The question here is which pressure brings the volume per atom of CuSn (NiAs type) to 17.8 Å³, within 0.1 Å³. I ran vdW-DF-cx in SIESTA 5.4.2 to find it. The available runs cover 0, 2, 4 and 6 GPa and nothing in between.

At 0 GPa the result is 18.8 Å³. At this point the value was too high, and it is known that pressure lowers the volume per atom. Following that, I tried 4 GPa, which gave 18.1 Å³.

A straight line through the last two runs reaches the target at about 5.7 GPa. The nearest setting available is 6 GPa, which gives 17.8 Å³. So the answer is 6 GPa, where the value is 17.8 Å³, close enough to 17.8 Å³. I needed three runs.